At which strain along [001] under uniaxial stress does the mean nearest-neighbour distance of ScGeSbTe2Se2 (I-4m2) come to 2.8130 Å, within 0.0020 Å? This is answered with r2SCAN in VASP. The calculations cover only the settings -2.4, -1.2, 0, +1.2 and +2.4 %.

At 0 %, the first run gives 2.8281 Å.
The result so far is too high. Since stretching a crystal usually moves its atoms apart, the next setting is -1.2 %. It gives 2.8117 Å.
The result is close enough to the target. The search took two runs.
Interpolating between the runs gives about -1.10 % for exactly 2.8130 Å.